### Finding the strain along [001] under uniaxial stress that gives PtS (P4_2/mmc) a chosen minimum direct gap

For PtS (P4_2/mmc), the minimum direct gap depends on the strain along [001] under uniaxial stress. The search seeks a minimum direct gap of 1.32 eV, within 0.01 eV. The calculations use GPAW with GLLB-SC. Before the calculations, all structures were relaxed with PBEsol. The possible settings are -0.5, 0, +0.5 and +1 %. Values between them were not calculated.

A first calculation at +1 % yields 1.22 eV. A result that is too low at an extreme setting leaves settings on one side only. The search therefore continued with +0.5 %. This run gave 1.27 eV. The last two runs define a straight line. It meets the target at about 0.00 %. The next run is at 0 %, the nearest setting. The result is 1.32 eV. The result lies within the tolerance. No further runs were needed.